We search for the pressure that brings the lattice parameter c of AlN (wurtzite) to 4.924 Å, within 0.004 Å, using MEAM calculations in LAMMPS. Results can be obtained for 0, 3, 6, 9 and 12 GPa, but not for intermediate or other settings.

Starting at 6 GPa, the result is 4.939 Å. The result so far is too high. The search continues on the side indicated by the fact that pressure usually shortens the lattice parameters, with 9 GPa giving 4.921 Å. This satisfies the target within tolerance, and the search ends. Exactly 4.924 Å corresponds, by interpolation, to about 8.50 GPa.